Finding the strain along [100] under uniaxial stress at which Si3Ge (Fmm2) attains a chosen mean nearest-neighbour distance

This section concerns the strain along [100] under uniaxial stress needed for the mean nearest-neighbour distance of Si3Ge (Fmm2) to reach 2.4144 Å, within a tolerance of 0.0010 Å. I ran RPBE calculations in GPAW at successive settings. Calculations can be carried out only at the following settings: -1, 0, +1 and +2 %.

I began at 0 % and obtained 2.3990 Å.

It is known that stretching a crystal usually moves its atoms apart. As my value so far was too low, I moved to +2 %, where the calculation gave 2.4140 Å.

With this value inside the tolerance, I stopped the search after two runs in total.